**Looking through crystals that contain gallium for a given minimum direct gap**

The question is which of 12 crystals that contain gallium has a minimum direct gap of 0.6 eV, within 0.1 eV. I calculated the minimum direct gap for one candidate at a time, with PBE in GPAW. The geometries come from an earlier relaxation with PBE+D3(BJ). That is not the method behind the values here. Below is the mean atomic mass of each candidate, known before the search.

```
candidate  structure  mean atomic mass (u)
GaInSeS          R3m                    74
Ga4Te2SeS         Pm                    81
Ga2InSe2S         Cm                    74
GaSe             R3m                    74
Ga4TeSe2S       P3m1                    75
GaInSe2          R3m                    86
ScGaO3          P3m1                    33
LiGaCl4         C2/m                    36
Ga4Se3S         P3m1                    68
GaAgCl4         C2/m                    53
GaS              R3m                    51
GaInSeS        P-3m1                    74
```

Earlier results tell us something about crystals that contain gallium. When the mean atomic mass is higher, the minimum direct gap is mostly smaller. I relied on that.

LiGaCl4 came first. Its minimum direct gap is 3.2 eV.

The result is above the target. I moved to a crystal with a higher mean atomic mass, GaInSe2 with 86 u. It comes out at 0.3 eV.

The last two results, on a straight line, reach the target at a mean atomic mass near 81 u. Among the candidates left, Ga4Te2SeS is nearest with 81 u. It comes out at 0.6 eV.

That matches the target of 0.6 eV. The search ends with this crystal, after three runs.